The aim here is to find the pressure at which Zr3HfSe8 (P-43m) has a density of 6.48 g/cm³ to within 0.01 g/cm³. We address this with PBEsol in ABINIT 10.8.3. Runs are available at 0, 0.5, 1 and 2 GPa and at no other settings.

The first run, at 1 GPa, gives 6.55 g/cm³. The value so far is too high. Since pressure raises the density, the next run moved to 0 GPa, which gave 6.48 g/cm³. The result falls within the tolerance, so this setting is the one we keep.